# Search over biaxial strain in the (0001) plane for a chosen minimum direct gap of ScAu2BiO4 (P-3m1)

This section searches for the biaxial strain in the (0001) plane at which ScAu2BiO4 (P-3m1) has a minimum direct gap of 2.049 eV, within 0.010 eV. The runs use r2SCAN in VASP 6.6.1. Results are available for -1.5, -0.75, 0 and +0.75 %, and nowhere in between.

First, at 0 %: 2.244 eV. Too high so far. A single point cannot tell which way the value moves, so another run is made at +0.75 %, giving 2.279 eV.

Since the result moved in the wrong direction, −1.5 %, on the other side, is tried next and gives 2.049 eV. That result is close enough to 2.049 eV, and the search stops after three runs.